Using VASP with optB88-vdW, several runs were made to find the biaxial strain in the (110) plane at which PbTiO3 (P4mm) has a density of 7.60 g/cm³, allowing a difference of 0.02 g/cm³. It should be kept in mind that runs are possible only at -2, -1, 0, +1 and +2 %.

The value at 0 %, the first setting tried, is 7.76 g/cm³. The current result is too high. From physics it is known that stretching a crystal usually lowers its density. Following this, the next run used +1 % and gave 7.64 g/cm³. This moved in the right direction, but not by enough. A run further on, at +2 %, gives 7.53 g/cm³. In the end, no setting meets the tolerance. The target of 7.60 g/cm³ is bracketed by the neighbouring settings +1 % and +2 %, of which +1 % is closer, giving 7.64 g/cm³. If the result changes linearly between them, the target would be reached at about +1.4 %.